This search looks for the pressure that gives W6Mo (C2/m) a lattice parameter c of 2.719 Å, allowing 0.002 Å. All runs are done in SIESTA with WC. The settings at which a run can be performed are 0, 3, 6 and 12 GPa, and no intermediate values are available.

A first calculation at 0 GPa gives 2.735 Å.

With the result too high, the search turns to the side indicated by physics: pressure usually shortens the lattice parameters. Accordingly, 6 GPa is run next and returns 2.718 Å.

With this result inside the tolerance of the target, the search is complete.

By interpolation, the value would equal 2.719 Å exactly at about 5.65 GPa.